Target: a bulk modulus of 55 GPa ± 3 GPa, among 9 crystals that contain gold. Each bulk modulus is calculated individually with PET-MAD-S 1.6 in UPET.

Known values of volume per atom from earlier calculations are collected here for all candidates.

| candidate | volume per atom (Å³) |
|---|---|
| Zr3HfIn6Au6 (I-42m) | 19.9 |
| Li2AuSn (F-43m) | 17.0 |
| AlAuPt10AsP (Pmm2) | 15.7 |
| K6Au2Si3Ge5 (Pm) | 29.9 |
| In2Ag3Au3 (Pmm2) | 18.9 |
| GaInAu2S6 (P1) | 22.9 |
| K4AgAuAs2 (C2/m) | 29.5 |
| InAg5AuSn (I2_12_12_1) | 18.7 |
| InAu3Sn4 (P-3m1) | 24.6 |

Among crystals that contain gold, a larger volume per atom has mostly gone with a lower bulk modulus in earlier results. The search uses this to pick candidates. The search begins with AlAuPt10AsP, whose bulk modulus is 195 GPa. Since the value is too high, we choose K6Au2Si3Ge5, whose volume per atom is larger at 29.9 Å³. The result is 22 GPa. That is too low, so a crystal with a smaller volume per atom comes next: InAu3Sn4, with a volume per atom of 24.6 Å³. It gives 55 GPa. It is the crystal that was looked for, found after three runs.